Among 10 crystals of space group R3m, I look for an effective electron mass of 0.217 mₑ within 0.050 mₑ. Each candidate is calculated in turn with PBE in VASP.

The table gives the band gap of every candidate, as obtained in earlier calculations.

```
candidate,band gap (eV)
Zn6PbS7,0.6
HfSnPb2O6,3.0
RbScPBr,2.1
TiGe2SnO6,1.4
AlGa3In3P7,0.7
Al4GaSb5,0.5
Zn4Cd3HgSe8,0.4
ScAlO3,4.0
ScAlGa2N4,1.3
K2TiWO6,2.2
```

Since earlier results for crystals of space group R3m mostly pair a larger band gap with a larger effective electron mass, I use the band gap to pick which candidate to try.

I start with Zn4Cd3HgSe8, whose effective electron mass comes out as 0.046 mₑ. Since the value is too low, the next candidate should have a larger band gap. I take AlGa3In3P7 (0.7 eV), which yields 0.082 mₑ. The last two results, joined by a straight line, place the target at a band gap of roughly 1.8 eV. I take RbScPBr, whose band gap of 2.1 eV is closest, and obtain 1.390 mₑ. Since the value is too high, the next candidate should have a smaller band gap. I take ScAlGa2N4 (1.3 eV), which yields 0.369 mₑ. For a target of 0.217 mₑ, the results so far narrow the expected band gap to the interval from 0.7 eV to 1.3 eV. None of the untried candidates lies within this interval, and the search therefore ends without a hit. The best result, obtained for AlGa3In3P7, was 0.082 mₑ.